At which share of Te replaced by S does the density of LaTe (rock salt) come to 6.5 g/cm³, within 0.1 g/cm³? This is found out here by a series of calculations with r2SCAN, carried out in VASP 6.6.1. For this question, the settings at which runs can be carried out are 0, 33.3, 66.7 and 100 %, and no others.

At 33.3 %, the first run gives 6.2 g/cm³.

The result is too low, but with only one run it is not known which way the setting should be changed. A second run is therefore made at 0 %, and 6.5 g/cm³ is obtained. The difference from the target, 6.5 g/cm³, is now within the tolerance, so the search can be ended.